**Crystals that contain antimony: search for a set effective electron mass**

The target was an effective electron mass of 0.22 mₑ, within 0.03 mₑ, among 13 crystals that contain antimony. Each candidate was calculated separately with PBE in CP2K 2026.2. Values of the band gap, taken from earlier calculations, were available for all candidates and are listed below.

| candidate | structure | band gap (eV) |
|---|---|---|
| Ge2BiSbSe5 | Cm | 0.344 |
| Mg3WPb3Sb2O14 | P321 | 2.543 |
| Al3GaSb2P2 | P-4m2 | 0.798 |
| Ba2SbI | P3m1 | 1.538 |
| Al3Ga3Sb2As4 | Cm | 0.418 |
| Sc2BiSbTe4Se2 | Pm | 0.406 |
| Bi2Sb2Te5Se | Pm | 0.388 |
| Sb2As2Te5Se | Pm | 0.368 |
| SbPO5 | Cc | 1.237 |
| BiSbS3 | C2 | 1.036 |
| AgSbS2 | R3m | 0.382 |
| Sr4Sb2O | I4/mmm | 1.006 |
| Ca2SbI | P3m1 | 1.640 |

Among crystals that contain antimony, a larger band gap had mostly gone with a larger effective electron mass in earlier results, and the candidates were chosen accordingly.

The first candidate was Ca2SbI, with an effective electron mass of 0.68 mₑ. Since the value was above the target, the search moved to a smaller band gap with Al3GaSb2P2, at 0.798 eV, which gave 0.13 mₑ. Following a straight line through the two latest results, the target lay at a band gap of about 0.936 eV. Sr4Sb2O, at 1.006 eV, was the nearest of those left and gave 0.20 mₑ. This was the crystal that had been looked for, and the search ended.